### Crystals of space group I4_1/amd: selection by formation energy

Which of 10 crystals of space group I4_1/amd has a formation energy of −0.53 eV/atom, within 0.04 eV/atom? The formation energy is calculated with r2SCAN in GPAW 26.7.0, one candidate at a time.

For each candidate, previous calculations provide the mean nearest-neighbour distance, as shown below.

| candidate | mean nearest-neighbour distance (Å) |
|---|---|
| SrGa2 | 2.83 |
| SiO2 | 1.76 |
| YVSe4 | 2.37 |
| SnO2 | 2.05 |
| CaHfN2 | 2.22 |
| HfSiS4 | 2.21 |
| TiS2 | 2.39 |
| LiScSe2 | 2.69 |
| HfSiSe4 | 2.35 |
| LiSbSe2 | 2.83 |

Earlier results for crystals of space group I4_1/amd show that those with a larger mean nearest-neighbour distance mostly have a higher formation energy. This guides the choice of candidates.

For the first candidate, SiO2, the formation energy is found to be −2.73 eV/atom.

Since the result is too low, SrGa2 is chosen next for its larger mean nearest-neighbour distance of 2.83 Å. The result is −0.54 eV/atom.

This lies within the tolerance of the target, and the crystal is the one looked for. The search ends after two runs.